The target here is a strain normal to the plane of −0.618 % for Mg3ZnO4 (Pm-3m), accepted within 0.100 %. Runs at different values of the biaxial strain in the (001) plane are calculated with rigid-ion Morse in LAMMPS until one meets it. Runs are available only at the following settings: -1.6, -0.8, +0.8 and +1.6 %.

Starting at +1.6 %, the calculation returns −1.105 %. So far the value is too low. It is known that a crystal that is stretched in a plane usually gets thinner across it, and this points to −0.8 % as the next setting. The run there returns 0.601 %. The last two results define a straight line that reaches the target at about +0.91 %. Since the closest setting available is +0.8 %, the next run uses it and gives −0.570 %. This result is within the tolerance, so the search ends here.